At which strain along [0001] under uniaxial stress does the volume per atom of Al4NiRhRu2 (R-3m) reach 12.92 Å³, within 0.01 Å³? We answer this with PET-OMat-S calculations in UPET. Only the settings -3, -2, -1 and 0 % are available for runs.

At 0 %, the first result is 13.12 Å³. The value is too high. Since stretching a crystal usually gives it more volume, the next setting to try is -2 %, which gives 12.99 Å³. A linear estimate from the last two runs points to about -3.1 %, so we run at -3 %, the closest setting, and get 12.92 Å³. This is within the tolerance, so the search stops here.